### Biaxial strain in the (001) plane as a handle on the density of TiVO4 (P2_1/c)

The task is to find the biaxial strain in the (001) plane that brings the density of TiVO4 (P2_1/c) to 4.514 g/cm³, within 0.005 g/cm³, using r2SCAN in VASP. Before guessing, remember that the setting can only be -1.5, -1, -0.5 and 0 %, because those are the runs we are able to do.

Our first run is at 0 %, and it returns 4.448 g/cm³.

With the value too low, and given that stretching a crystal usually lowers its density, the next setting to try is -1 %. It gives 4.502 g/cm³.

That went the right way but not far enough, so we go on to -1.5 %, which gives 4.529 g/cm³.

No available setting works. The target of 4.514 g/cm³ lies between the results for -1.5 % and -1 %, two neighbouring settings, yet both miss the tolerance. Of the two, -1 % is closest with 4.502 g/cm³. Drawing a line between them, we would hit the target near -1.22 %.